## Tuning the lattice parameter c of Al3Ga5As8 (Cm) through the pressure

The goal is to find the pressure at which the lattice parameter c of Al3Ga5As8 (Cm) comes to 6.882 Å, give or take 0.010 Å. The tool for this is PET-OMat-S, run in UPET 0.3.1. Runs were possible at a fixed set of values, namely 0, 2, 4 and 8 GPa.

A first run at 0 GPa returns 7.019 Å.

So far the value is too high. Physics tells us that pressure usually shortens the lattice parameters. That points the search toward 4 GPa. The run there gives 6.886 Å. This meets the target closely enough, and the search ends.